Out of 11 crystals of space group Pmm2, one with a maximum zone-centre phonon frequency without LO shift of 210.05 cm⁻¹ is wanted, within 20.00 cm⁻¹. The maximum zone-centre phonon frequency without LO shift of each candidate is calculated separately, with PBEsol in the unnamed code. From earlier calculations, the bulk modulus is already known for each candidate. The values are as follows.

```json
[
  {"candidate": "Mg3Cd3SeS5", "bulk modulus (GPa)": 78.5},
  {"candidate": "NbMoN2", "bulk modulus (GPa)": 358.3},
  {"candidate": "Ta2WMoN4", "bulk modulus (GPa)": 375.3},
  {"candidate": "AlCuRu2", "bulk modulus (GPa)": 228.3},
  {"candidate": "Al5InP6", "bulk modulus (GPa)": 83.3},
  {"candidate": "GaIn3Sb4", "bulk modulus (GPa)": 44.5},
  {"candidate": "RuOsB4", "bulk modulus (GPa)": 317.1},
  {"candidate": "Si5Pb3", "bulk modulus (GPa)": 53.4},
  {"candidate": "CuPtMo2", "bulk modulus (GPa)": 265.5},
  {"candidate": "TaMoN2", "bulk modulus (GPa)": 366.3},
  {"candidate": "Ti2VWSi4", "bulk modulus (GPa)": 174.2}
]
```

In earlier results for crystals of space group Pmm2, the bulk modulus and the maximum zone-centre phonon frequency without LO shift mostly rise together, so that a higher bulk modulus tends to mean a higher maximum zone-centre phonon frequency without LO shift. The candidates are picked with this in mind.

A first calculation for CuPtMo2 gives a maximum zone-centre phonon frequency without LO shift of 237.70 cm⁻¹.

This is too high, so the next candidate has a lower bulk modulus: AlCuRu2, whose bulk modulus is 228.3 GPa. It gives 353.68 cm⁻¹.

With AlCuRu2, the value moved away from the target despite the rule of thumb, so the bulk modulus is not the whole story. The search carries on from here. Since the value is too high, the next choice is Al5InP6, with a lower bulk modulus of 83.3 GPa. The result is 451.95 cm⁻¹.

The result for Al5InP6 moved away from the target, against the rule of thumb, so the bulk modulus does not settle the matter on its own. The search continues. Since the value is too high, the next choice is GaIn3Sb4, with a lower bulk modulus of 44.5 GPa. The result is 199.57 cm⁻¹.

The result lies within the tolerance, which makes this the crystal the search set out to find.